The task is to find, among 10 crystals of four elements, one with a band gap of 10.5 eV, to within 0.2 eV. Each candidate is calculated separately with PBE0@PBE in GPAW. All structures were first relaxed with PBE. Only then were the listed properties calculated, with a different method.

Each candidate's mean atomic mass is known from the start and appears in the following table.

```
candidate          mean atomic mass (u)
CaMgSi2O6 (C2/c)                  21.65
KLaPdO3 (C2/m)                    55.40
Na6IClO2 (P4/mmm)                 33.23
BaHfAl2O6 (R32)                   46.58
KLiSnN2 (P-4m2)                   38.55
InAgTeS (Cc)                      95.59
CaBPF10 (P-62m)                   20.91
La2LuYO6 (Pm)                     63.77
SrAl2SnO6 (R3)                    35.63
YTaGe2O8 (I-4m2)                  45.26
```

For crystals of four elements, previous results suggest a simple guide: where the mean atomic mass is higher, the band gap is mostly smaller. The candidates are picked with this in mind.

First calculated is SrAl2SnO6, and the result is 4.5 eV. The value is too low. A lower mean atomic mass should help, so CaMgSi2O6 (21.65 u) is next. Its result is 7.5 eV. That is too low, so the next candidate has a lower mean atomic mass: CaBPF10, with 20.91 u. It gives 10.6 eV. The search ends with this crystal, after three runs.